# Finding a crystal with a set band gap among crystals that contain tellurium

The task is to find which of 13 crystals that contain tellurium has a band gap of 3.761 eV, within 0.100 eV. The band gap is calculated one candidate at a time with PBE0@PBE in GPAW. The structures were not relaxed with the same method. That step had been done with PBE beforehand.

The mean atomic mass of every candidate was known beforehand. Here it is:

```
candidate           mean atomic mass (u)
TeO2 (P4_12_12)                       53
Sb2Te2Se (Cm)                        116
Mg6Te5Se (P31m)                       72
Pb5TeS4 (P-1)                        129
Zn2Be2TeSe3 (Pmm2)                    64
MgZn2CdTe4 (Cm)                       97
Cd6Te5Se (P31m)                      116
GeSnTeS (R3m)                         88
Zn5HgTe6 (P3m1)                      108
Zn3BeTe4 (Cm)                         89
Na2Bi2TeS3 (Cm)                       86
BeTe (zinc blende)                    68
Mg2TeS (P4/mmm)                       52
```

For crystals that contain tellurium, earlier results suggest a trend: the mean atomic mass and the band gap tend to move in opposite directions, so those with a higher mean atomic mass mostly have a smaller band gap. This guides which one to pick.

1. I started with Zn3BeTe4, which gives 3.141 eV.
2. The result is below the target. I therefore moved to a crystal with a lower mean atomic mass, namely Mg6Te5Se (72 u), which gives 3.720 eV.

This is close enough to the target of 3.761 eV, so the search ends here, after two runs.